Tuning the mean nearest-neighbour distance of Al2Ga3InAs6 (P31m) by share of As replaced by N

For Al2Ga3InAs6 (P31m), the share of As replaced by N is sought that gives a mean nearest-neighbour distance of 2.0298 Å to within 0.0200 Å. Each setting is evaluated with PBEsol in the unnamed plane-wave code. Runs can be carried out at 0, 33.3, 66.7, 83.3 and 100 %, and at no other settings.

For the first run, at 0 %, the value obtained is 2.4631 Å.
Because the opening run at the extreme end of the range already produced a value above the target, the search could move in one direction only. At 33.3 % the result was 2.1286 Å.
Further along in the same direction, at 66.7 %, the calculation gives 2.0381 Å, as the previous step was too short.
This meets the target: at 66.7 % the value is 2.0381 Å, close enough to 2.0298 Å, after three runs in total.

The following table collects every run described in this article, arranged in the sequence in which it was performed.

```
share replaced (%)  mean nearest-neighbour distance (Å)
0                                                2.4631
33.3                                             2.1286
66.7                                             2.0381
```